Search over biaxial strain in the (001) plane for a set band gap in AlF3 (ReO3 type)

At what biaxial strain in the (001) plane does the band gap of AlF3 (ReO3 type) reach 7.624 eV, within 0.020 eV? Calculations with vdW-DF-cx in SIESTA 5.4.2 answer this. Calculations can be run at -3, -2, -1 and 0 % and at no other settings.

The search starts at −2 %. The result there is 7.784 eV.

The value lies above the target. A second point is needed. At −1 %, the result is 7.636 eV. The result meets the target within the tolerance. No further runs are needed.